Using rev-vdW-DF2 in Quantum ESPRESSO 7.5, we look for the biaxial strain in the (0001) plane that brings the band gap of MoTeSe (P-6m2) to 0.447 eV, with a tolerance of 0.030 eV. The available settings are limited to -3, -2, -1 and 0 %.

The first calculation is done at 0 %. It comes out at 0.545 eV. The first run already used a setting at one end of the range, and its result came out too high. That leaves only the settings on one side, so the next run uses -2 %, which gives 0.387 eV. A linear estimate from the last two runs points to about -1.2 %. The nearest setting we can use is -1 %, and it gives 0.534 eV. Between the neighbouring settings -2 % and -1 %, the results bracket the target of 0.447 eV, but neither lies within the tolerance. So no available setting works here. The nearest is -2 %, giving 0.387 eV, and a straight line between the two results suggests the target would be met at about -1.6 %.